# Adjusting the minimum direct gap of LiGaO2 (P4/mmm) by strain along [001] under uniaxial stress

This section describes a search for the strain along [001] under uniaxial stress that brings the minimum direct gap of LiGaO2 (P4/mmm) to 0.706 eV, within 0.020 eV. All runs use PBEsol in GPAW 26.7.0. Calculations are available only at the following settings: -3, -2, -1 and 0 %.

A first calculation is carried out at −2 %. It gives 1.023 eV.

This is too high. Since a single run does not show in which direction to move, a second run is made at 0 %, giving 0.718 eV.

The deviation from 0.706 eV is within the tolerance. The search is therefore complete after two runs.